## Searching crystals of space group P-4m2 for a chosen band gap

This search goes through 16 crystals of space group P-4m2 to find one whose band gap is 0.30 eV, within 0.04 eV. Candidates are run one at a time with AM05 in VASP 6.6.1. Earlier calculations give the formation energy of each candidate, listed in the table below.

```
candidate   formation energy (eV/atom)
Ti2Pt2SiGe                      -0.927
Ga3BP2N2                        -0.304
Al2AsP                          -0.459
HfSnC2                           0.348
SiGe3                            0.016
Ga3CuP2Se2                      -0.429
Ga3CuP2S2                       -0.469
Ga2AsP                          -0.362
Ge3C                             0.550
HfMoC2                           0.100
HfSiC2                           0.041
MoSiC2                           0.438
NbV5Sn2                         -0.112
Ge3Sn                            0.039
Al3BP2N2                        -0.712
Ga3CuP2Te2                      -0.291
```

In earlier results for crystals of space group P-4m2, the band gap has mostly been smaller where the formation energy is higher, so the formation energy serves as a guide for picking candidates.

The search begins with HfMoC2, whose band gap is 0.00 eV. Too low, so we choose a lower formation energy. The next candidate is Ga3CuP2Te2 (-0.291 eV/atom), which gives 0.32 eV. This is the crystal the search was looking for.